# Finding the share of In replaced by Al that gives In2AsP (Pmn2_1) a target lattice parameter a

The aim of this search is to find the share of In replaced by Al at which the lattice parameter a of In2AsP (Pmn2_1) reaches 4.19 Å, within 0.02 Å. The question is answered with PET-OMat-S calculations in UPET. Only the settings 0, 25, 50, 75 and 100 % are available for the runs.

As a starting point, a run at 0 % yields 4.29 Å. The search began at one of the two extreme settings, and the value obtained there was too high. This leaves only the settings on a single side as options, and 25 % was run next. It gave 4.20 Å. This is within the tolerance, and the search ends here after two runs.